## Worked exercise: searching crystals of four elements for a given minimum direct gap

Problem: which of 15 crystals of four elements has a minimum direct gap of 0.655 eV, within 0.100 eV? We calculate the minimum direct gap one candidate at a time, with LDA in SIESTA. All crystal structures had been optimized with r2SCAN before the calculations.

For all candidates, the mean atomic mass is known in advance. The values are as follows.

| candidate | mean atomic mass (u) |
|---|---|
| BaSrAs2O6 (Cm) | 47 |
| ZnCdSeS (Pmc2_1) | 72 |
| MgZn2Cd2Te5 (R3m) | 102 |
| KScTi2O6 (Amm2) | 28 |
| Sr2HfSnO6 (Fm-3m) | 57 |
| ZnCdTeSe (R3m) | 96 |
| Sc3AlGa2N6 (Cm) | 32 |
| Sr2HfSnO6 (I4/m) | 57 |
| Ge4SnTe2Se3 (I4mm) | 90 |
| Sr2ZrHfO6 (Fm-3m) | 54 |
| BaCaW2O8 (I-4) | 56 |
| NaHSeO4 (P2_1/c) | 24 |
| CaLi2SiO4 (I-42m) | 18 |
| Y2ScIn3N6 (C2) | 54 |
| Ba3ZrTi2O9 (Pmm2) | 50 |

Among crystals of four elements, a higher mean atomic mass mostly goes with a smaller minimum direct gap. This is known from earlier results. It helps us choose the next candidate.

1. We start with CaLi2SiO4. The calculation gives 5.913 eV.
2. That value is too high. A higher mean atomic mass should help, so we try ZnCdTeSe (96 u). The result is 0.603 eV.

This lies within the tolerance. The search therefore stops at this crystal.